Candidates are 8 crystals that contain ruthenium. Want minimum direct gap at 1.471 eV, within 0.040 eV. optB88-vdW in SIESTA, one at a time. Mean nearest-neighbour distance of the candidates, from earlier calculations:

```json
[
  {"candidate": "NbRuAs", "structure": "half-Heusler", "mean nearest-neighbour distance (Å)": 2.59},
  {"candidate": "Ca2RuH6", "structure": "Fm-3m", "mean nearest-neighbour distance (Å)": 1.91},
  {"candidate": "NbRuSb", "structure": "half-Heusler", "mean nearest-neighbour distance (Å)": 2.69},
  {"candidate": "Sr2RuH6", "structure": "Fm-3m", "mean nearest-neighbour distance (Å)": 1.95},
  {"candidate": "Ba2RuH6", "structure": "Fm-3m", "mean nearest-neighbour distance (Å)": 2.00},
  {"candidate": "NbRuBi", "structure": "half-Heusler", "mean nearest-neighbour distance (Å)": 2.74},
  {"candidate": "Mg2RuH6", "structure": "Fm-3m", "mean nearest-neighbour distance (Å)": 1.84},
  {"candidate": "NbRuP", "structure": "half-Heusler", "mean nearest-neighbour distance (Å)": 2.54}
]
```

Earlier results on crystals that contain ruthenium: as the mean nearest-neighbour distance rises, the minimum direct gap mostly falls. A larger mean nearest-neighbour distance usually means a smaller minimum direct gap. This guides which candidate to try.

1. First calculation, Sr2RuH6: 2.295 eV.
2. Too high. Next comes NbRuP, whose mean nearest-neighbour distance is larger at 2.54 Å. Its result is 1.494 eV.

This is the one. We stop here.